Calculations with MS2, carried out in GPAW for one candidate after another, are used to find which of 8 crystals of space group P4/mmm has a formation energy of -0.426 eV/atom within 0.090 eV/atom. As a guide, the known mean atomic mass of each candidate is collected in the table that follows.

```
candidate  mean atomic mass (u)
YHF2                         32
GaHF2                        27
Fe2NiPt                      91
TaRh                        142
Pb2SeS                      131
HfTeF2                       86
ScHF2                        21
InHF2                        38
```

For crystals of space group P4/mmm, earlier results link a higher mean atomic mass to a higher formation energy in most cases. The choice of the next candidate follows this rule.

For HfTeF2, the first candidate, the calculation gives -2.346 eV/atom. Since the value falls short of the target, the search moves to TaRh, whose mean atomic mass of 142 u is higher. Its result is -0.477 eV/atom. The crystal sought is therefore this one, found within the tolerance of the target after two runs.